We look for a crystal with a density of 11.90 g/cm³, allowing 0.20 g/cm³. There are 10 candidates, all crystals that contain palladium. The calculations use SevenNet-l3i5 in SevenNet, one candidate at a time.

The candidates and their known mean atomic mass are listed here.

<table>
<tr><th>candidate</th><th>mean atomic mass (u)</th></tr>
<tr><td>Co6PdIr (Pmm2)</td><td>81.5</td></tr>
<tr><td>PdPb2 (I4/mcm)</td><td>173.6</td></tr>
<tr><td>BaLaPd4As4 (C2/m)</td><td>100.2</td></tr>
<tr><td>Li2AlPd (F-43m)</td><td>36.8</td></tr>
<tr><td>PdRuSi2 (P2_1)</td><td>65.9</td></tr>
<tr><td>Ni2Pd2SiGe (P-6)</td><td>71.8</td></tr>
<tr><td>NiPdSi2 (Pmc2_1)</td><td>55.3</td></tr>
<tr><td>CuPd2Sn (P4/mmm)</td><td>98.8</td></tr>
<tr><td>NiCu2PdSn4 (P-3m1)</td><td>95.9</td></tr>
<tr><td>Ca2MgPdPt (Imm2)</td><td>81.2</td></tr>
</table>

We choose by mean atomic mass. For crystals that contain palladium, a higher mean atomic mass has mostly gone with a higher density. The first candidate is Li2AlPd. Its density comes out as 4.28 g/cm³. This is too low, so we need a higher mean atomic mass. PdPb2 has 173.6 u. Its result is 11.79 g/cm³. This crystal matches the target. The search ends.